Which strain along [001] under uniaxial stress gives SiO2 (rutile) a minimum optical phonon frequency of 219 cm⁻¹? A deviation of up to 1 cm⁻¹ is accepted. The minimum optical phonon frequency is calculated with PBEsol in Quantum ESPRESSO. Only 0, +1, +2 and +3 % are open to calculation.

Start at 0 %. This gives 217 cm⁻¹. The result is too low, and the first run sat at the edge of the range. So only one direction is left. Running +1 % gives 220 cm⁻¹. The target is 219 cm⁻¹, and this result lies within the tolerance. We stop here.